The aim is to find the share of O replaced by N at which YNbO4 (C2/c) has a gap between filled and empty levels of 4.2 eV, to within 0.1 eV. I use r2SCAN in the unnamed plane-wave code. I can run calculations only at the following settings: 0, 3.12, 6.25 and 12.5 %.

My first run is at 12.5 %. It gives 1.1 eV. My first run used the setting at one end of the range, and its result came out too low. That leaves only settings on one side, so I ran 6.25 % next, which gives 1.2 eV. That moved toward the target without reaching it. The next run is further on, at 3.12 %, and gives 1.3 eV. The value moved the right way but stopped short, so I try 0 %, further along. It gives 4.1 eV. This result lies within the tolerance of the target, and I stop after four runs.